A value of the pressure is sought for which HfMoN2 (P-6m2) has a lattice parameter a of 3.07 Å, within 0.01 Å. The lattice parameter a is calculated with PBEsol using VASP 6.6.1. Calculations are available only at the settings 0, 4, 8 and 12 GPa.

The search is begun at 0 GPa, where 3.12 Å is found. So far the value is too high. It is known that pressure usually shortens the lattice parameters, and the search is therefore moved to 4 GPa, where 3.10 Å results. The change was in the right direction but too small. A run further on, at 12 GPa, gives 3.07 Å. The tolerance is met, and no further runs are needed. In all, three runs were made.